Adjusting the biaxial strain in the (11-20) plane to bring TiO2 (P3_221) to a target volume per atom

At what biaxial strain in the (11-20) plane does the volume per atom of TiO2 (P3_221) reach 19.76 Å³, within 0.06 Å³? To be settled by PET-OMAD-S calculations in UPET. Calculations are limited to the settings -2.4, -1.2, 0, +1.2 and +2.4 %.

First run at -2.4 %: 18.75 Å³. As the value is too low and stretching a crystal usually gives it more volume, the search moves to 0 %. This gives 19.60 Å³. Still short of the target after the last step, so further in the same direction, to +1.2 %. Result: 19.76 Å³. This is close enough to 19.76 Å³, so the search ends here, after three runs.